### Selection of a crystal by band gap from crystals of space group Cm

The question is which of 13 crystals of space group Cm has a band gap of 2.50 eV, within 0.10 eV. The band gap is calculated with PBE0@PBE in GPAW 26.7.0, one candidate at a time. The underlying structures are those obtained from an earlier relaxation with PBE. The table below gives the known mean atomic mass of every candidate.

| candidate | mean atomic mass (u) |
|---|---|
| Ga2Cd3SnO8 | 51.7 |
| Al2AsP | 40.0 |
| Zn3Ga2GeO8 | 38.3 |
| NaSiGeN3 | 27.6 |
| AlIn2As2P | 72.9 |
| Al2Ga2As3N | 54.0 |
| YGa4InN6 | 47.2 |
| Al4AsP3 | 34.5 |
| Mg3Zn2CdO6 | 34.3 |
| CsLiH4SO5 | 21.3 |
| Y5GaN6 | 49.9 |
| Zn3CdTe2SeS | 84.3 |
| AlGa4SbP4 | 55.2 |

The choice was guided by earlier results for crystals of space group Cm, in which a higher mean atomic mass usually accompanied a smaller band gap.

Starting with YGa4InN6, the calculation gives a band gap of 3.09 eV. Too high a value calls for a higher mean atomic mass, so AlGa4SbP4, with 55.2 u, follows and gives 2.02 eV. From the last two results, a linear estimate points to a mean atomic mass of about 51.6 u. Among the crystals not yet calculated, Ga2Cd3SnO8 lies nearest, at 51.7 u, and gives 2.54 eV. This crystal is therefore the one that was sought, and the search ended there.